Using VASP with PBEsol, we search for the pressure that brings the density of CeO2 (fluorite) to 7.44 g/cm³ within 0.02 g/cm³. Calculations are available only at 0, 2.5, 5 and 10 GPa.

We begin at 0 GPa and obtain 7.27 g/cm³. Because pressure raises the density, a value that is too low points to 5 GPa. It gives 7.45 g/cm³. With this result within tolerance, the search for 7.44 g/cm³ ends.